# Which of the crystals of space group Pm has the Young's modulus we want

Let's search 14 crystals of space group Pm for one whose Young's modulus comes to 167 GPa, within 5 GPa, calculating one candidate at a time with PET-OMat-S in UPET. The table below lists the mean nearest-neighbour distance of each candidate, known from earlier calculations.

```
candidate      mean nearest-neighbour distance (Å)
Al5GaSb3As2P                                2.5254
Zn2Hg4Te3Se3                                2.6563
ScGa2InN4                                   2.0092
Ti3Al2Ni3                                   2.5394
SiGeSnN4                                    1.8171
Sc3B5P8                                     2.0614
Ni3PtSiGe3                                  2.3754
Al2Ga5In3As10                               2.5147
Al4AsP3                                     2.3935
Ta4Nb2CN5                                   2.1015
Co2Ag2Si3Ge                                 2.3752
ZrNiPt2Si4                                  2.4390
Ca2Ga3Ag3                                   2.8713
Ni3PtGe4                                    2.3981
```

So for crystals of space group Pm, earlier results say the mean nearest-neighbour distance and the Young's modulus mostly move in opposite directions. A larger mean nearest-neighbour distance tends to mean a lower Young's modulus, and we pick on that basis.

Starting with Al2Ga5In3As10, we get a Young's modulus of 82 GPa.

This undershoots. The search turns to Co2Ag2Si3Ge, whose mean nearest-neighbour distance is smaller at 2.3752 Å. The result is 107 GPa.

Taking a straight line through the last two results, the target lands at a mean nearest-neighbour distance near 2.0404 Å, so we try Sc3B5P8, at 2.0614 Å, and get 127 GPa.

The result lies below the target. The next candidate therefore has a smaller mean nearest-neighbour distance, namely ScGa2InN4 at 2.0092 Å, and gives 177 GPa.

So this is where the search ends up after four runs. From the results so far and the rule we used to steer it, the crystal we want should have a mean nearest-neighbour distance between 2.0092 Å and 2.0614 Å, with 167 GPa as the goal. None of the candidates we haven't tried yet falls inside that range. The closest result was for ScGa2InN4, at 177 GPa.